## Tuning the volume per atom of Ga6In2As5N3 (Pm) by varying the share of Ga replaced by Al

For Ga6In2As5N3 (Pm), the share of Ga replaced by Al was varied to bring the volume per atom to 18.35 Å³, within 0.03 Å³. Each run was an r2SCAN calculation in the unnamed code. Calculations could be done only for the settings 0, 33.3, 66.7, 83.3 and 100 %, and no values between or beyond these were available.

At 66.7 %, the first calculation gave 18.66 Å³. The value was above the target. Since one run could not show the direction, a second run was made at 100 %, which gave 18.35 Å³. This met the target of 18.35 Å³ within the tolerance, so the search was complete.